Determination of the pressure at which Hf3N2O3 (Cmcm) attains a target mean nearest-neighbour distance

The pressure at which the mean nearest-neighbour distance of Hf3N2O3 (Cmcm) reaches 2.079 Å, within 0.001 Å, was sought by calculations at the PBE level with VASP. The accessible settings are restricted to 0, 2, 4, 6 and 8 GPa, and no runs are possible at any other value.

Initially, 0 GPa was used, and 2.094 Å was obtained.

So far the result is too high. It is known that pressure usually brings the atoms closer together. Accordingly, 4 GPa is chosen as the next setting, and 2.079 Å is obtained. This lies within the tolerance, and the search is ended.